Using PBE in VASP, we calculate the formation energy of 11 crystals that contain calcium one by one until we find a value within 0.1000 eV/atom of -3.1590 eV/atom.

For each candidate we already have the mean nearest-neighbour distance from previous calculations, as listed here:

| candidate | mean nearest-neighbour distance (Å) |
|---|---|
| CaZnI2F2 (R-3m) | 2.262 |
| Ca2HfO4 (Pbam) | 2.175 |
| CaZnF4 (I4_1/a) | 2.025 |
| CaHfPd4P4 (C2/m) | 2.411 |
| CaPd2Si2 (I4/mmm) | 2.591 |
| CaLaTa2O6 (Fm-3m) | 2.193 |
| NaCaLaBr6 (P312) | 2.957 |
| BaCaHg2O4 (P4/mmm) | 2.383 |
| Ca2ZrTiO6 (I4/m) | 2.080 |
| BaCaSn2O6 (P4/mmm) | 2.218 |
| CaHfRu2O6 (R32) | 2.040 |

For crystals that contain calcium, previous results indicate that the formation energy mostly rises with the mean nearest-neighbour distance: a larger mean nearest-neighbour distance tends to mean a higher formation energy. The choice of candidate follows this trend.

The calculation for CaLaTa2O6, our first candidate, returns -2.7510 eV/atom. Too high. We move to a crystal with a smaller mean nearest-neighbour distance, namely Ca2ZrTiO6 (2.080 Å), which gives -3.1977 eV/atom. This crystal falls within the tolerance of the target, so the search ends with it.